**A bulk modulus target and a screen of crystals that contain bromine**

Which of these 12 crystals that contain bromine has a bulk modulus of 9.2 GPa, give or take 2.0 GPa? One candidate at a time, PBEsol calculations in GPAW answer that. Earlier calculations give the volume per atom of every candidate, listed below.

| candidate | structure | volume per atom (Å³) |
|---|---|---|
| Cu4BrCl3 | P-43m | 19.52 |
| CuBr | rock salt | 18.42 |
| CsScBr3 | cubic perovskite | 30.65 |
| Tl3Br2Cl | P-6m2 | 33.62 |
| Sr2H2BrCl | P4mm | 19.86 |
| Ba4GeBr4 | P-43m | 45.83 |
| SrCdAsBr | Pmm2 | 29.84 |
| CsRbSnBr6 | F-43m | 34.20 |
| CsNaGeBr6 | F-43m | 35.33 |
| Cs4I3Br | Pm-3m | 53.86 |
| Cs3I2Br | Cmmm | 43.52 |
| CsRbZn2Br6 | P-6m2 | 30.14 |

Among crystals that contain bromine, a larger volume per atom mostly goes with a lower bulk modulus, at least in earlier results. That is a useful guide here.

The first candidate is Ba4GeBr4, and its bulk modulus comes out as 21.6 GPa.

Since the result is above the target, I picked Cs4I3Br, with a larger volume per atom of 53.86 Å³, and got 10.5 GPa.

Done: Cs4I3Br gives 10.5 GPa, close enough to 9.2 GPa, after two runs.